Among 14 crystals that contain sulfur, a crystal with a formation energy of −1.0506 eV/atom, to within 0.0400 eV/atom, was sought. Candidates were calculated one after another with r2SCAN+rVV10, using VASP. The table below gives the volume per atom of every candidate, as known from previous calculations.

```
candidate      structure  volume per atom (Å³)
Na2AlGaS4            I-4                  22.1
TaNbTe3S            P3m1                  25.5
Ge2Sn2Se3S            Pm                  25.0
V2SiS2N2           P-6m2                  11.5
Ge4TeSe2S             Pm                  24.3
Cr2SBr2O            Pmm2                  20.2
ReSnS4             P-6m2                  20.3
Mo4Te6SeS           P3m1                  24.0
NaTlS2              R-3m                  21.8
Bi3SbTe2Se2S2         Cm                  29.8
Mn2P2Se3S3            R3                  21.8
Bi3SbTe3SeS2          Cm                  30.6
Zr2P2S             P-3m1                  19.3
Sn4TeS7              R3m                  23.7
```

Earlier results for crystals that contain sulfur showed that those with a larger volume per atom mostly had a higher formation energy, and this guided the choice of candidates. The first calculation, for TaNbTe3S, yielded −0.6379 eV/atom. Being too high, the result led to the choice of ReSnS4, a crystal with a smaller volume per atom of 20.3 Å³, which yielded −0.2901 eV/atom. Against the expected tendency, ReSnS4 gave a value further from the target, so the volume per atom could not account for everything. Being too high, the result led to the choice of V2SiS2N2, a crystal with a smaller volume per atom of 11.5 Å³, which yielded −1.0603 eV/atom. This result identified the crystal that had been sought, after three runs.